This section determines, by LDA calculations in Quantum ESPRESSO 7.5, the strain along [100] under uniaxial stress for which the density of Rb3TaO8 (I-42m) is 5.07 g/cm³, within 0.01 g/cm³. The setting can take only the values -1.2, 0, +1.2 and +2.4 %, and no others are available for calculation.

Starting at 0 %, the calculation gives 5.13 g/cm³. At this stage the result was too high. It is known that stretching a crystal usually lowers its density. Accordingly, the search moved to +1.2 %, where the calculated value was 5.10 g/cm³. A straight line through the last two runs reaches the target at about +2.4 %. The nearest available setting, +2.4 %, gives 5.07 g/cm³. This result lies within the tolerance, and the search ended.